## Target density: a search over crystals that contain arsenic

We searched 10 crystals that contain arsenic for a density of 3.803 g/cm³ within 0.090 g/cm³, calculating one candidate at a time with PBEsol in SIESTA. Listed below is the mean atomic mass of each candidate, already known:

```
candidate   structure  mean atomic mass (u)
AlIn2AsP2       I-4m2                    66
Mg6Sb3As         R-3m                    59
Ca2Li2SbAs       P4mm                    48
MgCuAs         P4/nmm                    54
MnRuAs          P-62m                    77
KZn4As3        P4/mmm                    66
AlGaAsP            Cm                    51
In2BAs2N         P3m1                    67
Ga2In2As3P       Pmm2                    78
Al3SbAsP         P3m1                    51
```

The choice is guided by earlier results for crystals that contain arsenic: where the mean atomic mass is higher, the density is mostly higher.

We start with In2BAs2N, which gives 5.846 g/cm³.

Too high. Next is MgCuAs, with the lower mean atomic mass of 54 u, giving 5.318 g/cm³.

Above the target, hence Ca2Li2SbAs next, whose mean atomic mass of 48 u is lower. Result: 2.791 g/cm³.

Since the value is too low, we pick AlGaAsP with its higher mean atomic mass (51 u) and obtain 3.860 g/cm³.

That matches 3.803 g/cm³ within tolerance, and this crystal is the one looked for, found after four runs.